We want the biaxial strain in the (0001) plane at which SiC (wurtzite) has an isotopically pure lattice thermal conductivity at 300 K of 412.1 W/(m K). A deviation of up to 10.0 W/(m K) is acceptable. The calculations use PBEsol in GPAW 26.7.0. Only the settings -0.8, 0, +0.8 and +1.6 % are open to us.

At +0.8 %, the first run yields 480.8 W/(m K). This value is too high. One run does not show which way to go. So a second run is made at −0.8 %, and it gives 619.5 W/(m K). The last two runs define a straight line. That line hits the target at roughly +1.59 %. The run at +1.6 %, the nearest setting, gives 415.0 W/(m K). The result is close enough to 412.1 W/(m K). The search is complete after three runs.